# Finding the biaxial strain in the (001) plane at which Hg3Pb2S5 (I-4m2) attains a chosen density

The aim here is to find at which biaxial strain in the (001) plane the density of Hg3Pb2S5 (I-4m2) comes to 6.837 g/cm³, within 0.007 g/cm³. I answer this with PBEsol calculations in Quantum ESPRESSO. Calculations can be carried out only at the following settings: -3, -2, -1 and 0 %.

The first run, at -3 %, gave 6.928 g/cm³. It is known that stretching a crystal usually lowers its density. As my value so far was too high, I moved to -2 %, where the calculation gave 6.878 g/cm³. The last two runs, joined by a straight line, point to about -1.2 %. At -1 %, the closest available setting, I obtained 6.833 g/cm³. This is close enough to 6.837 g/cm³ to fall within the tolerance, so no further runs were needed.